At which biaxial strain in the (100) plane would the mean nearest-neighbour distance of Ga2In2Te3Se (Fmm2) come to 2.839 Å, within 0.001 Å? We answered this with r2SCAN runs in GPAW. Runs were possible only at -3, -1.5, 0, +1.5 and +3 %.

The search began at -3 %, with a result of 2.864 Å. Because the first run, at an extreme setting, already gave a value that was too high, the search could only move in one direction. 0 % came next and gave 2.853 Å. From a straight line through the last two points, the target lay at about +3.8 %. The run at +3 %, the nearest setting, gave 2.839 Å. The value was within the tolerance, which ended the search.